The task is set for ZrHf3O8 (P-42m). At which share of Hf replaced by Ti does its formation energy come to -3.4572 eV/atom, within 0.0200 eV/atom? Calculations with SevenNet-l3i5 in SevenNet are used to answer this. Runs are possible only at 0, 33.3, 66.7 and 100 %.

The first run is made at 33.3 %. It gives -3.3337 eV/atom. Too high a value is obtained. One run does not show the direction. A second run is therefore made at 66.7 %, with -3.1985 eV/atom. By a linear estimate, about 3 % is needed. This is rounded to 0 %. There, -3.4511 eV/atom is obtained. The tolerance is met, so no further runs are needed.